**Screening of crystals of three elements for maximum zone-centre phonon frequency without LO shift**

Among 14 crystals of three elements, a crystal is sought whose maximum zone-centre phonon frequency without LO shift equals 455.49 cm⁻¹, within 30.00 cm⁻¹. Each candidate is calculated in turn with BLYP in SIESTA.

Known from earlier calculations, the bulk modulus of the candidates is as follows.

```
candidate                  bulk modulus (GPa)
Al2PN (P3m1)                               97
MgZrN2 (P3m1)                             147
Al4AsP3 (R3m)                              70
CaZrSb2 (R-3m)                             50
ZnCd3N (Pm-3m)                             66
CaZrP2 (R-3m)                              75
B3PN2 (Imm2)                              235
PbTiO3 (cubic perovskite)                 168
HfWO4 (P4/mmm)                            249
Li4CdP2 (R-3m)                             30
Sc2PI3 (P4/mmm)                            42
Mg3ZnN (Pm-3m)                             74
ZrRuC (P-62m)                             219
TiSiO4 (F-43m)                            106
```

Guided by earlier results for crystals of three elements, in which a higher bulk modulus mostly came with a higher maximum zone-centre phonon frequency without LO shift, the search picks its candidates accordingly.

The first candidate is Li4CdP2, with a calculated maximum zone-centre phonon frequency without LO shift of 405.33 cm⁻¹.

This is too low, so a crystal with a higher bulk modulus comes next: Sc2PI3, whose bulk modulus is 42 GPa. It gives 233.73 cm⁻¹.

For Sc2PI3, the result departs from the target instead of approaching it, so the bulk modulus alone does not decide the outcome. The search goes on. A higher bulk modulus is needed after this low result, and Al2PN, at 97 GPa, is calculated next, giving 610.69 cm⁻¹.

The last two results, on a straight line, point to a bulk modulus near 74 GPa. Among the candidates not yet calculated, Mg3ZnN (74 GPa) lies nearest and gives 486.40 cm⁻¹.

The value is above the target. Moving to a lower bulk modulus, the search turns to ZnCd3N (66 GPa), which gives 355.03 cm⁻¹.

A higher bulk modulus is needed after this low result, and Al4AsP3, at 70 GPa, is calculated next, giving 437.52 cm⁻¹.

Since its value falls within the tolerance, this crystal is the one sought.